# Selection from crystals of space group P3m1 by volume per atom

Calculations with PET-OMAD-S (UPET 0.3.1) were run on one candidate after the other to find which of 12 crystals of space group P3m1 has a volume per atom of 29.9 Å³, with a tolerance of 0.4 Å³.

The table that follows gives the mean atomic mass of each candidate, known in advance.

\begin{tabular}{lr}
\hline
candidate & mean atomic mass (u) \\
\hline
TaV5CN5 & 43.14 \\
MgCdSeS & 61.94 \\
Ge2C & 52.42 \\
SiGe & 50.36 \\
SiGe2Sn & 73.01 \\
Al2GaIn3As6 & 76.47 \\
Ga3BiP2 & 80.02 \\
Zn2BeS3 & 39.33 \\
InB2SbP2 & 53.36 \\
GaIn3AsN3 & 66.39 \\
YNbBe2SiGe & 50.09 \\
MgZn2Te3 & 89.64 \\
\hline
\end{tabular}

The choice of candidates was guided by earlier results for crystals of space group P3m1, in which those with a higher mean atomic mass mostly show a larger volume per atom.

1. First in line is InB2SbP2, yielding 17.8 Å³.
2. Since the value falls short, a candidate with a higher mean atomic mass comes next. That is MgZn2Te3 (89.64 u), which gives 29.7 Å³.

This matches 29.9 Å³ within the tolerance, and the search ends with this crystal.